To identify which of 10 crystals that contain indium reaches a formation energy of -0.403 eV/atom, within 0.060 eV/atom, the candidates are calculated in turn with r2SCAN in the unnamed plane-wave code. Known values of the mean atomic mass are given for all candidates in the following table.

```
candidate             mean atomic mass (u)
SrMg2InSn (I4mm)                      74.0
AlGa2In3As3P3 (P31m)                  69.0
K2AlInTe4 (I-42m)                     91.3
Al2In3P5 (Imm2)                       55.3
AlGa2In3As6 (P1)                      80.0
InCu4Sn2Sb (I4/mmm)                   91.0
In2Ni (I4/mcm)                        96.1
InAuPd2 (P-3m1)                      131.2
ScZn4InO7 (P6_3/mmc)                  41.0
Sc8Al2GaInN12 (P-1)                   31.9
```

It is known from earlier results for crystals that contain indium that the formation energy is mostly higher when the mean atomic mass is higher. The search is directed accordingly.

1. For Al2In3P5, taken first, the formation energy is found to be -0.517 eV/atom.
2. This is too low, so a crystal with a higher mean atomic mass is taken next: AlGa2In3As3P3, with 69.0 u. It gives -0.402 eV/atom.

The crystal sought is thus found after two runs.